The task is to find the biaxial strain in the (10-10) plane at which MgZn4SeS4 (R3m) has a minimum direct gap of 1.407 eV, to within 0.009 eV. The calculations use PBEsol in VASP 6.6.1. The data set covers the settings -0.75, 0, +0.75 and +1.5 % and no others.

We begin at 0 %, where the calculation gives 1.597 eV. Since the result is too high and a single run gives no direction, the next calculation is at −0.75 %. The result is 1.598 eV. The direction was wrong. A run on the opposite side, at +0.75 %, gives 1.506 eV. The last step went the right way but not far enough, so the next run goes further, to +1.5 %. It gives 1.412 eV. This is within the tolerance, so the search ends here.